For WMo3 (P2/m), the question is which strain along [100] under uniaxial stress gives a mean nearest-neighbour distance of 2.7484 Å within 0.0008 Å. Each run is an rVV10 calculation in VASP. The entries for this crystal cover 0, +1.5, +3 and +4.5 % and no other settings.

Starting at +4.5 %, the run gives 2.7431 Å.

Because the first run, at the end of the range, gave too low a value, all remaining candidates lie on one side. The next is +1.5 %, with a result of 2.7528 Å.

A straight line through the last two runs reaches the target at about +2.9 %. The nearest available setting, +3 %, gives 2.7480 Å.

This is within the tolerance of the target, and the search ends after three runs.